# Target minimum direct gap: a search over crystals of four elements

Among 12 crystals of four elements, which reaches a minimum direct gap of 1.252 eV to within 0.100 eV? Calculations with the unnamed code at the r2SCAN+rVV10 level, one crystal at a time, decide it. Each candidate's volume per atom, from earlier calculations:

| candidate | volume per atom (Å³) |
|---|---|
| Ba2TiPbO6 (Fm-3m) | 14.0 |
| LaLuGa2O6 (I-42m) | 11.1 |
| MgZrGe2O5 (P3m1) | 15.1 |
| Ba2NbAlO6 (Fm-3m) | 12.6 |
| Sr2NbBiO6 (Pmm2) | 16.5 |
| Sr2HfGeO6 (Fm-3m) | 12.2 |
| BeCdSn2P4 (I-4) | 22.3 |
| GaB2PN2 (Amm2) | 13.1 |
| RbPb2AsBr2 (P-6m2) | 32.9 |
| SiGeN2O (Cm) | 12.7 |
| ScAlIn2O6 (P-6m2) | 11.8 |
| ZrHf2Pb3O9 (P-3m1) | 14.1 |

Following earlier results for crystals of four elements, in which a larger volume per atom mostly came with a smaller minimum direct gap, the choice is made accordingly. The first candidate is Sr2NbBiO6, with a minimum direct gap of 2.395 eV. Above the target, hence BeCdSn2P4 next, whose volume per atom of 22.3 Å³ is larger. Result: 1.188 eV. The target, 1.252 eV, is met within tolerance, so the search ends with this crystal after two runs.